**Search over strain along [1-100] under uniaxial stress for a specified uniaxial stress of Ba3Si6N2O12 (P-3)**

At what strain along [1-100] under uniaxial stress does Ba3Si6N2O12 (P-3) have a uniaxial stress of 2.66 GPa, within 0.30 GPa? This is determined by calculation, using PET-MAD-S 1.6 in UPET 0.3.1. Only the settings -2, -1, +1 and +2 % are available for calculation.

The initial run was made at −1 % and gave −1.30 GPa. Because more stretching needs more tensile stress, a value that is too low points towards +2 %. That setting is run next and yields 2.52 GPa. The result is within tolerance of the target of 2.66 GPa, and the search closes here.